To see where the Poisson's ratio of MoSi2 (I4/mmm) comes to 0.196 within 0.001, I varied the pressure and calculated each case with PET-OMAD-S in UPET 0.3.1. Any run I do has to be at one of 0, 1.5, 3, 4.5 and 6 GPa, as no other settings are possible.

Starting at 0 GPa, I got a value of 0.187. The value from my first run was too low, and that run had used the last setting available in that direction. That left one side only, so I tried 1.5 GPa and got 0.190. A linear estimate from the two latest runs gives about 4.5 GPa. The nearest available setting is 4.5 GPa, and there the result was 0.196. That falls within the tolerance, so I did not need further runs. It took three runs in all.